**Target minimum direct gap: candidates among films that contain bismuth**

Which of 8 films that contain bismuth has a minimum direct gap of 1.398 eV, within 0.090 eV? We calculate the minimum direct gap one candidate at a time with PBE in VASP 6.6.1. For each candidate, the mean nearest-neighbour distance is known from earlier calculations and is shown below.

```
candidate            crystal structure                    film  mean nearest-neighbour distance (Å)
KBiS2(11-20)                      R-3m                   4.2 Å                                 2.70
Al4Bi2SbP(11-20)                  P3m1                   4.3 Å                                 2.56
NaBiF4(11-20)                     R-3m                   4.1 Å                                 2.22
AlGaBiSb(11-20)                      –  9 Å, Bi at the surface                                 2.71
TlBiSe2(11-20)                    R-3m                   8.6 Å                                 2.85
BiSb3Te5Se(010)                     Cm                   4.3 Å                                 2.76
Al2GaBiO6(0001)                      –  9 Å, Bi at the surface                                 1.92
Al8BiSbAs4P2(11-20)                  –  8 Å, Bi at the surface                                 2.45
```

The choice is guided by earlier results for films that contain bismuth: where the mean nearest-neighbour distance is larger, the minimum direct gap is mostly smaller.

We begin with NaBiF4(11-20), which gives 4.403 eV. Too high. The next choice is TlBiSe2(11-20), whose mean nearest-neighbour distance of 2.85 Å is larger, and its result is 1.389 eV. The result is close enough to 1.398 eV, and this crystal completes the search.